I looked for the biaxial strain in the (001) plane that brings the volume per atom of V5P4Br4 (Cm) to 19.6 Å³, within 0.1 Å³, using MACE-MPA-0 in MACE. Only -1, 0, +1 and +2 % are available as settings for the runs, so intermediate values can't be checked directly.

I started at 0 % and got 19.9 Å³.

The current value is too high, and stretching a crystal usually gives it more volume. That makes −1 % the sensible next step. It gave 19.6 Å³. That's within the tolerance, so the search is done.